Among 11 crystals that contain titanium, the one with a maximum zone-centre phonon frequency without LO shift of 303.69 cm⁻¹, within 10.00 cm⁻¹, was sought by calculating one candidate after another with SevenNet-l3i5 in SevenNet. Earlier calculations give the volume per atom of every candidate, and these values are collected in the following table.

```
candidate,structure,volume per atom (Å³)
TiNbPb2O6,P4/mmm,13.242
HfTi2WSi4,Pmm2,15.735
TiNi3PtSi,P3m1,12.778
TiSn3S8,R-3m,23.509
TiCrC2,R-3m,9.244
TiTa2NbC4,Cm,11.036
PbTiO3,Amm2,13.107
TiBiO3,R-3c,12.362
TiPbSeO2,P4mm,18.349
TiMoN,P3m1,12.049
Lu2TiCoO6,Fm-3m,10.952
```

For crystals that contain titanium, previous results indicate that the maximum zone-centre phonon frequency without LO shift is mostly lower when the volume per atom is larger, and the search made use of this.

1. The search begins with TiMoN, which gives a maximum zone-centre phonon frequency without LO shift of 541.71 cm⁻¹.
2. The value is too high, which points to a crystal with a larger volume per atom, and TiPbSeO2, whose volume per atom is 18.349 Å³, yields 419.33 cm⁻¹.
3. Being too high, the result leads to TiSn3S8, a candidate with a larger volume per atom of 23.509 Å³. Its calculation gives 298.75 cm⁻¹.

This crystal meets the target within the tolerance and ends the search.